Which of the crystals of space group P6_3mc reaches a target maximum zone-centre phonon frequency without LO shift

We search among 14 crystals of space group P6_3mc for one with a maximum zone-centre phonon frequency without LO shift of 389.91 cm⁻¹ within 20.00 cm⁻¹, computing one candidate at a time with PET-MAD-S 1.6 in UPET 0.3.1. The candidates and their known mean atomic mass are:

```
candidate,mean atomic mass (u)
SiGe3,61.5
MgZnSe2,61.9
ScGaAu,103.9
KSnBi,122.3
ScVSbP,62.2
ZnPbSe2,107.6
LiAlPF,21.0
LuPdGe,118.0
ZnS,48.7
K6ZnTe4,73.7
BeAuSb,109.2
LiAlPI,47.9
VSiC2,25.8
ZnHgSe2,106.0
```

Among crystals of space group P6_3mc, a higher mean atomic mass has mostly gone together with a lower maximum zone-centre phonon frequency without LO shift in earlier results, and the search makes use of this.

1. The first candidate is KSnBi, and its maximum zone-centre phonon frequency without LO shift comes out as 141.91 cm⁻¹.
2. The result lies below the target. We move to a lower mean atomic mass and choose K6ZnTe4 (73.7 u), which yields 158.05 cm⁻¹.
3. Too low. Next comes VSiC2, with a lower mean atomic mass of 25.8 u. We obtain 797.65 cm⁻¹.
4. Drawing a straight line through the last two results, we expect the target at a mean atomic mass of about 56.3 u. The nearest candidate left is SiGe3 (61.5 u), which yields 391.95 cm⁻¹.

With its value inside the tolerance around the target of 389.91 cm⁻¹, this crystal completes the search after four runs.